At which strain along [1-100] under uniaxial stress does the transverse strain of MoC (WC type) reach 0.21 %, within 0.04 %? This section answers the question with PBEsol calculations in VASP. Calculations are available only at -2, -1, +1 and +2 %.

At -2 %, the starting point, the value is 0.43 %.

So far the value is too high. It is known that a crystal that is stretched in one direction usually shrinks across it. The next run accordingly used -1 % and obtained 0.21 %. This meets the target 0.21 % within the tolerance, and no further run is needed.